Using VASP with PBEsol, we search for the pressure at which Y2InN3 (P-3m1) reaches a volume per atom of 12.7 Å³, within 0.1 Å³. Calculations are available only at the following settings: 0, 5, 10 and 15 GPa.

At 0 GPa, the first calculation gives 13.7 Å³. The value so far is too high. Since pressure lowers the volume per atom, the next setting should lie on the side this indicates, so we try 10 GPa. It gives 13.0 Å³.

A linear estimate from the last two runs puts the target at about 14.3 GPa. The nearest setting we can use is 15 GPa, and it gives 12.7 Å³. This lies close enough to the target, and we stop here.